## Target mean nearest-neighbour distance for ZnSe (zinc blende): a search over the thickness of a film with (110) faces

At which thickness of a film with (110) faces does the mean nearest-neighbour distance of ZnSe (zinc blende) come to 2.4286 Å, within 0.0020 Å? I answered this with calculations using MACE-MPA-0+D3(BJ) in MACE. Only 4, 8, 12 and 15.9 Å can be used as settings.

A first run at 4 Å results in 2.3935 Å. The value from the first run, taken at an end of the range, was too low. The settings left to try all lie on the same side of it. Of these, 12 Å is next, with a result of 2.4276 Å. That is close enough to the target of 2.4286 Å, and no further runs were needed.